## NbFeSb (half-Heusler): share of Sb replaced by As required for a target lattice parameter a

For NbFeSb (half-Heusler), the aim is a lattice parameter a of 5.85 Å, within 0.01 Å, by adjusting the share of Sb replaced by As. Each run is calculated with revTPSS in VASP. Runs could be performed at 0, 25, 50, 75 and 100 % and at no other settings.

Starting at 0 %, the result is 5.90 Å. The value from the first run, made at an extreme setting, exceeds the target. With the search thus confined to one side, 50 % follows and gives 5.79 Å. Drawn through the last two runs, a straight line meets the target at about 23 %. The next run is at 25 %, the nearest setting, and gives 5.85 Å. The search thus ends after three runs, the target of 5.85 Å being met within the tolerance.